Among 11 crystals that contain boron, we look for one with a volume per atom of 10.103 Å³, within 0.500 Å³. The volume per atom is calculated for one candidate at a time with LDA in SIESTA 5.4.2.

To guide the choice, the table below gives the mean atomic mass of each candidate, which is known in advance.

```
candidate  structure  mean atomic mass (u)
In2BSbAs2       Imm2                  85.3
NbBO4       I4_1/amd                  28.0
BH3        ReO3 type                   3.5
InBSbN            Cm                  65.3
InB3N4         P-6m2                  25.4
BS          wurtzite                  21.4
BSb2AsP2          Cm                  65.2
LiSn2B4         Amm2                  41.1
GaBBiAs          R3m                  91.1
GaBSb2          C2/m                  81.0
Al4B3P7           Cm                  25.5
```

For crystals that contain boron, earlier results suggest a useful rule: where the mean atomic mass is higher, the volume per atom is mostly larger too. This helps decide which candidate to try. Starting with BH3, we find a volume per atom of 5.639 Å³. Since the value falls short, the search moves to Al4B3P7, whose mean atomic mass of 25.5 u is higher. It gives 16.081 Å³. A straight line through the last two results puts the target at a mean atomic mass of about 12.9 u. Of the candidates left, BS comes nearest (21.4 u), and it gives 11.441 Å³. That is where the search ends without a match. Judging by the results so far and the rule that guided the search, the crystal we are after should have a mean atomic mass between 3.5 u and 21.4 u, yet none of the candidates not yet tried falls in that range. The closest result, 11.441 Å³, came from BS.